Here the question was which of 11 tellurium-doped crystals that contain arsenic reaches a substitution energy of −0.4 eV, to within 0.1 eV. The candidates were done one after another with PBEsol in the unnamed plane-wave code.

The table below lists the distance to the site's neighbours for each candidate, as known from earlier calculations.

| candidate | crystal structure | defect | mean distance to neighbours (Å) |
|---|---|---|---|
| Zn2Si2As3P | C2 | Te-doped, cell of 32 atoms | 2.62 |
| InAs | rock salt | Te-doped, cell of 32 atoms | 2.96 |
| Ag3AsS4 | Pmn2_1 | Te-doped, cell of 32 atoms | 2.70 |
| As | R-3m | Te-doped, cell of 32 atoms | 2.80 |
| Ba2Mn3As2O2 | I-4m2 | Te-doped, cell of 36 atoms | 2.63 |
| Ga2InSb2As | P3m1 | Te-doped, cell of 24 atoms | 2.82 |
| Mg2Si2AsP3 | C2 | Te-doped, cell of 32 atoms | 2.72 |
| YAlAsP | Pmm2 | Te-doped, cell of 32 atoms | 2.87 |
| In8As5N3 | I-4m2 | Te-doped, cell of 32 atoms | 2.77 |
| CaCuAs | P6_3/mmc | Te-doped, cell of 24 atoms | 2.53 |
| V3As2Se3 | P-62m | Te-doped, cell of 24 atoms | 2.83 |

For tellurium-doped crystals that contain arsenic, earlier results suggest a trend: the distance to the site's neighbours and the substitution energy tend to move in opposite directions, so those with a larger distance to the site's neighbours mostly have a lower substitution energy. This guides which one to pick.

1. Starting with Te-doped Ga2InSb2As, the calculated substitution energy is −0.2 eV.
2. The result is above the target. I therefore moved to a crystal with a larger distance to the site's neighbours, namely Te-doped YAlAsP (2.87 Å), which gives 0.1 eV.
3. This time the rule of thumb failed: Te-doped YAlAsP ended up further from the target. Clearly there is more to it than the distance to the site's neighbours, but the search continues. As the value is above the target, Te-doped InAs is tried next, having a larger distance to the site's neighbours (2.96 Å). It yields −0.4 eV.

This is close enough to the target of −0.4 eV, so the search ends here, after three runs.